## The biaxial strain in the (0001) plane at which NbW2CN2 (P-6m2) reaches a target mean nearest-neighbour distance

At which biaxial strain in the (0001) plane does the mean nearest-neighbour distance of NbW2CN2 (P-6m2) come to 2.1783 Å, within 0.0010 Å? We determine this with PBEsol in GPAW. Only the settings -2.4, -1.6, -0.8 and 0 % are open to calculation.

We start at 0 % and obtain 2.1828 Å.

The current result is too high. It is known that stretching a crystal usually moves its atoms apart. The search accordingly steps to -0.8 %, where the value becomes 2.1755 Å.

Since -0.8 % and 0 % are adjacent settings whose results lie on either side of 2.1783 Å, and neither lies within the tolerance, the search stops here. It reports -0.8 % as the closest, with 2.1755 Å, and estimates from a straight line that the target corresponds to about -0.49 %.